Among 9 crystals that contain gallium, one with a formation energy of -0.213 eV/atom, within 0.010 eV/atom, is to be found. Candidates are calculated one by one with PBE in VASP 6.6.1. From earlier calculations we already know the volume per atom of every candidate. These values are collected in the following table.

```
candidate            volume per atom (Å³)
GaIn4As2P3 (I-4m2)                  26.52
GaBiO3 (I4/mcm)                     11.97
Ga2GeS4 (I-4m2)                     19.40
Ga6PN5 (P31m)                       13.03
Ga2In3Sb3As2 (Imm2)                 31.13
GaIn3Bi2As2 (P-4m2)                 33.10
VGaGe2 (P3m1)                       18.62
GaIn3Sb4 (Pm)                       34.83
ScMnGa3 (P4/mmm)                    16.42
```

We can be guided by a trend seen before in crystals that contain gallium: those with a larger volume per atom mostly have a higher formation energy.

We start with Ga2GeS4. The calculation gives -0.301 eV/atom. This is too low, so we turn to a crystal with a larger volume per atom: GaIn4As2P3, with 26.52 Å³. It gives -0.250 eV/atom. The linear estimate from the last two results is a volume per atom of about 31.69 Å³. We take Ga2In3Sb3As2, whose volume per atom of 31.13 Å³ is nearest, and obtain -0.164 eV/atom. Let us take stock. The rule behind the search, applied to the results we have, says the wanted crystal should have a volume per atom from 26.52 Å³ to 31.13 Å³. Checking the untried candidates shows that none has a value there. The search therefore finishes without a match, and the closest result is still GaIn4As2P3's, at -0.250 eV/atom.